This search looks for a crystal with a bulk modulus of 223.98 GPa, within 5.00 GPa, among 12 crystals of the CsCl type. Each candidate in turn gets a PBE calculation in VASP.

From earlier calculations, the volume per atom of every candidate is already known:

```json
[
  {"candidate": "HfMn", "volume per atom (Å³)": 15.86},
  {"candidate": "AlNi", "volume per atom (Å³)": 12.11},
  {"candidate": "TiMo", "volume per atom (Å³)": 15.82},
  {"candidate": "MnFe", "volume per atom (Å³)": 11.10},
  {"candidate": "InNi", "volume per atom (Å³)": 15.69},
  {"candidate": "CuRh", "volume per atom (Å³)": 13.21},
  {"candidate": "GaNi", "volume per atom (Å³)": 12.42},
  {"candidate": "ZrCu", "volume per atom (Å³)": 17.52},
  {"candidate": "InMo", "volume per atom (Å³)": 18.22},
  {"candidate": "LaHg", "volume per atom (Å³)": 29.98},
  {"candidate": "LiIn", "volume per atom (Å³)": 19.59},
  {"candidate": "LuHg", "volume per atom (Å³)": 24.46}
]
```

The search draws on earlier results for crystals of the CsCl type, which show that a larger volume per atom mostly comes with a lower bulk modulus.

The search begins with LuHg. Its bulk modulus comes out at 70.72 GPa. Since the value is too low, the next choice is MnFe, with a smaller volume per atom of 11.10 Å³. The calculation returns 225.54 GPa. With this result, the crystal matches the target, and the search finishes.